The question is at which pressure the band gap of AlB3N4 (Pmm2) reaches 2.45 eV, within 0.03 eV. We answer it with TPSS calculations in Quantum ESPRESSO 7.5. All structures come from a preceding relaxation carried out with PBE+D3(BJ). For this question, only the settings 0, 2, 4 and 8 GPa are open to us in the runs.

The starting point is 0 GPa, with a result of 2.62 eV. Because the opening run was made at an extreme setting and already gave a value that is too high, the search can only move in one direction. We continue with 4 GPa, which yields 2.31 eV.

The last two runs, joined by a straight line, point to roughly 2.2 GPa. At 2 GPa, the nearest setting available, the result is 2.44 eV. That is close enough to the target, and no further run is needed.